Tuning the volume per atom of Ti4W3MoSi8 (Pm) through the biaxial strain in the (010) plane

The question addressed by these PBEsol calculations in the unnamed plane-wave code is at which biaxial strain in the (010) plane the volume per atom of Ti4W3MoSi8 (Pm) equals 14.070 Å³, within a tolerance of 0.020 Å³. Runs can be performed at -0.8, 0, +0.8 and +1.6 %, and at no settings in between.

Starting from +0.8 %, the first result is 14.297 Å³. At this point the result is too high. It is known that stretching a crystal usually gives it more volume. This points the search toward 0 %, where the value is 14.188 Å³. From the last two runs, a linear estimate puts the target at about -0.87 %. The closest setting available is -0.8 %, and there the result is 14.068 Å³. After three runs, the target is reached: -0.8 % gives 14.068 Å³, close enough to 14.070 Å³.